Search over pressure for a target lattice parameter a of B2PN (P3m1)

This section determines the pressure for which B2PN (P3m1) has a lattice parameter a of 2.663 Å, with a tolerance of 0.001 Å. The calculations were done with tblite at the GFN1-xTB level. Permitted settings for the runs: 0, 2, 4 and 6 GPa.

The search starts at 0 GPa, with a result of 2.683 Å. Pressure usually shortens the lattice parameters, and the value so far is too high. The next run accordingly uses 2 GPa and yields 2.676 Å.

A straight line through the last two points meets the target at about 5.7 GPa, so the next run is at 6 GPa, the nearest available setting. It gives 2.663 Å. The result is within the tolerance, so no further runs are needed. Total: three runs.